Calculations with PBEsol+DMFT in w2dynamics, performed for one candidate at a time, were used to find which of 14 crystals of space group Pm has a quasiparticle mass enhancement of 1.08, within 0.04. Prior to these calculations, all structures were relaxed with r2SCAN. The calculations assume a paramagnet at 600 K. Values of the maximum lasting d-shell moment from earlier calculations are available for all candidates and are collected in the table below.

| candidate | max. lasting moment of a d shell (μB) |
|---|---|
| Al2Ni2Cu3Pt3 | 0.4 |
| Ni3Cu3Sn2 | 0.1 |
| MnW3B8 | 1.2 |
| CoNiPd2Si4 | 0.1 |
| NiPd2IrSi4 | 0.0 |
| Al7CoNi4Pt2 | 0.3 |
| PdPt3Si4 | 0.0 |
| Al7Co4NiPt2 | 0.4 |
| NiPd2RuSi4 | 0.1 |
| Ta2NbCN2 | 0.1 |
| Al2Ni2Cu3Ag3 | 0.4 |
| Al2Ni2CuAg5 | 0.4 |
| Al8FeRuOs2 | 0.7 |
| Ta2RuCN2 | 0.2 |

In earlier results for crystals of space group Pm, those with a larger maximum lasting d-shell moment were mostly found to have a larger quasiparticle mass enhancement, and the candidates were selected accordingly.

1. With Al2Ni2Cu3Pt3 as the first candidate, the quasiparticle mass enhancement is 1.80.
2. With the value above the target, we turned to NiPd2IrSi4, whose maximum lasting d-shell moment is smaller at 0.0 μB, giving 1.05.

Accordingly, this is the crystal being sought, found after two runs.